Adjusting biaxial strain in the (10-10) plane to set the volume per atom of GeO2 (P3_221)

This search determines the biaxial strain in the (10-10) plane that brings the volume per atom of GeO2 (P3_221) to 14.184 Å³, within 0.040 Å³. Calculations use PBE and are performed in VASP. Runs are available only at the following settings: -2, -1, 0, +1 and +2 %.

Starting at -2 %, the result is 14.027 Å³. Because stretching a crystal usually gives it more volume, and the value obtained so far is too low, the search moves to 0 %. This run gives 14.367 Å³.

A straight line through the last two runs reaches the target at about -1.1 %. The nearest available setting is -1 %, which gives 14.192 Å³. This meets the target within the tolerance, which concludes the search.